The task is to find, among 14 crystals of space group Pmm2, a crystal with a formation energy of -2.3098 eV/atom give or take 0.1000 eV/atom. We work through the candidates one by one, using LDA in VASP.

For every candidate, the mean atomic mass is known in advance and listed below.

```
candidate      mean atomic mass (u)
Sc2AlInN4                      36.0
LiLaSn2O6                      47.9
AlGaIn2Sb2As2                  90.0
Ta2SiC                        100.5
KLiTa2O6                       50.4
TiAgIrMo                      111.0
PtRu3                         124.6
AlTlAsP                        84.3
RbLiTa2O6                      55.0
ZrTiTa2Si4                     76.7
In4AsP3                        78.4
ZrSnPb2O6                      72.0
Cd2Hg2Te2SeS                  124.0
TiWSi2                         72.0
```

Among crystals of space group Pmm2, a higher mean atomic mass usually goes with a higher formation energy, according to earlier results. This helps us decide which candidate to try next.

1. First up is TiAgIrMo. Its formation energy is -0.1080 eV/atom.
2. We are too high, which points to a crystal with a lower mean atomic mass. With 55.0 u, RbLiTa2O6 fits, and it gives -2.9860 eV/atom.
3. Too low. The next candidate should have a higher mean atomic mass, so we pick ZrSnPb2O6, with 72.0 u, and get -2.2841 eV/atom.

This crystal matches the target of -2.3098 eV/atom, so the search ends after three runs.